Which of the crystals of space group Cm has the effective hole mass we want?

Calculations with PBEsol in VASP 6.6.1 are made one candidate at a time, to find which of 11 crystals of space group Cm has an effective hole mass of 0.302 mₑ, within 0.050 mₑ.

As a starting point, here is the band gap of each candidate from earlier calculations.

```
candidate      band gap (eV)
Mg4Te3Se                 2.0
Al3Ga2InAsP5             1.3
TaVO5                    1.6
Cd4HgS5                  0.6
Al2In3P5                 1.1
Al2Ga9InN12              2.0
YScGa4N6                 2.7
Al4In4SbAs3P4            0.5
Al2Ga3AsP4               1.3
Mg2CdHgTe4               1.0
Cd4TeSeS2                0.4
```

Among crystals of space group Cm, a larger band gap has mostly gone together with a larger effective hole mass in earlier results, and that pattern guides the search.

The search starts with Cd4HgS5, which gives 0.210 mₑ.

Since the value is below the target, Mg2CdHgTe4 follows, its band gap of 1.0 eV being larger. It returns 0.239 mₑ.

Below the target, then. Next in line is Al2In3P5, chosen for its larger band gap of 1.1 eV, and it gives 0.235 mₑ.

Here Al2In3P5 goes the wrong way, which shows that band gap is not the whole story. The search continues. To bring the value up, a crystal with a larger band gap is chosen: Al3Ga2InAsP5, at 1.3 eV. It gives 0.295 mₑ.

The search stops at Al3Ga2InAsP5, whose value of 0.295 mₑ meets the target.